## Finding the strain along [100] under uniaxial stress at which TaRu (P4/mmm) reaches a target density

The goal is to find the strain along [100] under uniaxial stress that brings the density of TaRu (P4/mmm) to 14.571 g/cm³, with a tolerance of 0.009 g/cm³. Each run is a PBE calculation in VASP. You can only run the calculation at the following settings: 0, +1.2, +2.4 and +3.6 %.

The calculation at 0 % comes out at 14.641 g/cm³. At this point the result is too high, and stretching a crystal usually lowers its density. The search therefore continues with +2.4 %, which yields 14.547 g/cm³.

With the target bracketed by 0 % and +2.4 %, the next setting is +1.2 %. It gives 14.591 g/cm³. No setting reaches the target. The neighbouring settings +1.2 % and +2.4 % give results on either side of 14.571 g/cm³, but neither is within the tolerance. The closest is +1.2 %, with 14.591 g/cm³. A straight line between the two results reaches 14.571 g/cm³ at about +1.7 %.